The aim is to identify, among 12 crystals that contain hydrogen, a crystal whose effective hole mass is 0.57 mₑ within 0.08 mₑ. Candidates are calculated sequentially with PBEsol, using VASP.

Values of minimum direct gap for the candidates, as obtained in earlier calculations, are collected below.

| candidate | minimum direct gap (eV) |
|---|---|
| Ba2H3NO6 (P-62m) | 2.558 |
| Zn2SiH2O5 (Imm2) | 3.353 |
| SrAsH (R3m) | 1.494 |
| KZnInH6 (P-6m2) | 1.637 |
| NaLi3H8N4 (C2) | 2.762 |
| WSnH2O6 (R-3) | 2.587 |
| ZnBe2H6 (C222) | 5.306 |
| RbH (rock salt) | 2.691 |
| Ba4AlGa3Si4H4 (P3m1) | 0.963 |
| CsH (rock salt) | 2.048 |
| LiHS (Pmc2_1) | 3.314 |
| CaLiSiHO4 (P2_1) | 5.209 |

Earlier results for crystals that contain hydrogen show that those with a larger minimum direct gap mostly have a larger effective hole mass. This guides the choice of candidates.

The first candidate is Zn2SiH2O5, with a calculated effective hole mass of 2.57 mₑ. Since the value exceeds the target, the search moves to a smaller minimum direct gap and takes Ba4AlGa3Si4H4 (0.963 eV). Its result is 0.46 mₑ. A straight line through the last two results places the target at a minimum direct gap of about 1.088 eV. Of the remaining candidates, SrAsH comes closest, at 1.494 eV, and gives 0.23 mₑ. The result for SrAsH moved away from the target, contrary to the rule of thumb, so the minimum direct gap alone does not determine the outcome. The search continues. Since the value falls short of the target, the search moves to a larger minimum direct gap and takes CsH (2.048 eV). Its result is 0.62 mₑ. This meets the target within the tolerance, and the crystal sought is thus identified.